Question: at which biaxial strain in the (001) plane does the strain normal to the plane of Hf3TiC4 (Pmmm) reach 1.07 %, within 0.10 %? Answered by calculations with PBEsol in VASP 6.6.1. Only the following settings are open for runs: -2, -1, +1 and +2 %.

First run at +2 %: -0.98 %. With the value too low, +1 % is taken next, since a crystal that is stretched in a plane usually gets thinner across it. Obtained: -0.50 %. A straight line through the last two runs reaches the target at about -2.3 %. Nearest available setting -2 %: 1.11 %. That meets the target 1.07 % within tolerance. Search stopped after three runs.